# Search for the share of Ti replaced by Hf at which Ti4AlRu5 (P4/mmm) reaches a set lattice parameter a

Using the unnamed code with r2SCAN+SOC, I determine at which share of Ti replaced by Hf the lattice parameter a of Ti4AlRu5 (P4/mmm) is 3.093 Å, to within 0.002 Å. The protocol allows runs at 0, 5, 12.5 and 25 % and at no other settings.

I start at 5 %. The result is 3.064 Å. With the value below the target and only one run done, I probe at 12.5 %. The result is 3.074 Å. Drawing a straight line through the last two runs puts the target at roughly 26.8 %. I take 25 %, the nearest available, and get 3.093 Å. That meets the target of 3.093 Å within the tolerance, and the search ends after three runs.

All runs described so far are summarized below in the order in which I carried them out.

| share replaced (%) | a (Å) |
|---|---|
| 5 | 3.064 |
| 12.5 | 3.074 |
| 25 | 3.093 |